## Selection from crystals that contain fluorine by volume per atom

Calculations with r2SCAN in VASP are made one candidate at a time to find which of 12 crystals that contain fluorine has a volume per atom of 21.454 Å³, within 0.500 Å³. The table below gives the known mean atomic mass of each candidate.

```
candidate                  mean atomic mass (u)
Ba2NF (R-3m)                                 77
GaH3NF3 (Aem2)                               18
RbKMg2F6 (Fm-3m)                             29
Na2H3CO4F (P2_1/m)                           13
CsGeF3 (R3c)                                 53
ZrVF6 (Fm-3m)                                32
CaHF (P4_222)                                20
FeF2 (rutile)                                31
NbNF (Pmn2_1)                                42
Y3AlF12 (Im-3m)                              33
CaTlF3 (cubic perovskite)                    60
InCuNF (P3m1)                                53
```

Among crystals that contain fluorine, those with a higher mean atomic mass have mostly had a larger volume per atom in earlier results, and the search uses this as a guide. First, ZrVF6 is calculated. Its volume per atom is 16.897 Å³. Since the value falls short of the target, a crystal with a higher mean atomic mass is chosen next. This is CsGeF3, at 53 u, which gives 21.462 Å³. This crystal therefore meets the criterion, and the search stops after two runs.